Progress on finding a wanted band gap among crystals that contain sulfur

Among 11 crystals that contain sulfur, we look for a band gap of 2.14 eV within 0.09 eV, running mBEEF calculations in VASP for one candidate at a time. Earlier calculations give the formation energy for each candidate, as the table lists.

```
candidate	formation energy (eV/atom)
SiSeS (P4/mbm)	0.504
Ga2GeS (I-42d)	-0.312
AlAuS2 (P6_3/mmc)	-0.835
CdCu2SiSe2S2 (Fmm2)	-0.489
GaAg2BSe2S2 (C2)	-0.365
CoS (NiAs type)	-0.306
AlCuS2 (P6_3/mmc)	-0.821
AlAgS2 (P6_3/mmc)	-0.849
GaAuSnS4 (I-4)	-0.402
SnSeS (P4/mbm)	-0.088
Sn4Se7S (R3m)	-0.326
```

The choice follows a trend from earlier results for crystals that contain sulfur: where the formation energy is higher, the band gap is mostly smaller.

Our first calculation, for Ga2GeS, yields a band gap of 1.07 eV.

The result is too low, so we move to a crystal with a lower formation energy: AlCuS2, with -0.821 eV/atom. It gives 2.09 eV.

This is the crystal in question, and the search ends after two runs.